At which pressure does the lattice parameter a of KLaSn2O6 (P4/mmm) come to 3.9839 Å, within 0.0040 Å? We answer this with r2SCAN calculations in VASP. Calculations are available only at 0, 2.5, 5, 7.5 and 10 GPa.

A first run at 5 GPa returns 4.0157 Å. The value so far is too high. Since pressure usually shortens the lattice parameters, the next run used 7.5 GPa, which gave 3.9979 Å. From the last two runs, a linear estimate puts the target at about 9.5 GPa. The closest available setting is 10 GPa, which gives 3.9815 Å. With 3.9815 Å at 10 GPa, the target is met after three runs.

In order of execution, the runs are as follows.

| pressure (GPa) | a (Å) |
|---|---|
| 5 | 4.0157 |
| 7.5 | 3.9979 |
| 10 | 3.9815 |